### Crystals with the cubic perovskite structure that contain hydrogen: screening for a given bulk modulus

This page records a search among 8 crystals with the cubic perovskite structure that contain hydrogen for a bulk modulus of 17 GPa (tolerance 1 GPa). Calculations were done one by one with PBEsol in Quantum ESPRESSO 7.5. From earlier calculations I have the mean nearest-neighbour distance for every candidate:

```
candidate,mean nearest-neighbour distance (Å)
CsCdH3,2.2919
LiPbH3,2.0239
CsBaH3,2.7739
CsSrH3,2.5975
KMgH3,2.1490
CsCaH3,2.4567
BaLiH3,2.1368
LiSrH3,2.0302
```

Earlier results for crystals with the cubic perovskite structure that contain hydrogen show that those with a larger mean nearest-neighbour distance mostly have a lower bulk modulus. I used this to guide the choice.

I began with LiPbH3 and got 47 GPa.

Since the result is above the target, I picked CsBaH3, with a larger mean nearest-neighbour distance of 2.7739 Å. Its result is 17 GPa.

This crystal is the match, and the search is finished after two runs.